Which of 12 crystals that contain bromine has a band gap of 6.317 eV, within 0.100 eV? To find out, the band gap was calculated for one candidate after another with HSE06 in Quantum ESPRESSO 7.5. Prior to the calculations reported here, each structure was relaxed with PBEsol. The table below gives the mean atomic mass of every candidate, which was known beforehand.

| candidate | mean atomic mass (u) |
|---|---|
| K2BrCl (P4/mmm) | 48 |
| KBr (rock salt) | 60 |
| LaBr3 (P6_3/m) | 95 |
| Sr2H2BrCl (P4mm) | 49 |
| Rb2IBrO6 (R3m) | 47 |
| CsHgBr3 (cubic perovskite) | 115 |
| BaIBr (half-Heusler) | 115 |
| LiBr (rock salt) | 43 |
| ScBr2Cl (Pm) | 60 |
| Na4Br3Cl (Pm-3m) | 46 |
| LiBr (wurtzite) | 43 |
| K2PdBrCl3 (Amm2) | 53 |

The choice of candidates was guided by earlier results for crystals that contain bromine, in which a higher mean atomic mass is mostly accompanied by a smaller band gap. The first candidate is Rb2IBrO6, and its band gap comes out as 4.290 eV. Since the result is too low, I moved to LiBr (rock salt), whose mean atomic mass is lower at 43 u, and this gives 6.346 eV. This lies close enough to the target of 6.317 eV, so the search ended with this crystal after two runs.